The target is a band gap of 0.36 eV (within 0.01 eV) for Cs2GaFeS4 (C2). Calculations with LDA in VASP 6.6.1 locate the required biaxial strain in the (001) plane. The accessible settings are limited to -3, -1.5, 0, +1.5 and +3 %.

We start at 0 % and obtain 0.44 eV.
This is too high, and one run does not indicate the direction, so a second run at −3 % follows. It gives 0.36 eV.
This value is within the tolerance, and the search stops here after two runs.